### Dependence of the lattice parameter c of ZnBeS2 (P-4m2) on pressure

The aim is to find the pressure at which the lattice parameter c of ZnBeS2 (P-4m2) reaches 5.13 Å, within 0.01 Å. This is determined by calculations with PBEsol in Quantum ESPRESSO. No settings other than 0, 1.5, 3 and 6 GPa are accessible to calculation.

The first run, at 0 GPa, gives 5.15 Å. At this stage the result was too high. It is known that pressure usually shortens the lattice parameters. Accordingly, the search moved to 3 GPa, where the calculated value was 5.10 Å. A linear estimate from the last two runs places the target near 1.2 GPa. The closest available setting is 1.5 GPa, which gives 5.13 Å. This result lies within the tolerance, and the search ended.

The table below lists each run in the sequence in which it was performed.

| pressure (GPa) | c (Å) |
|---|---|
| 0 | 5.15 |
| 3 | 5.10 |
| 1.5 | 5.13 |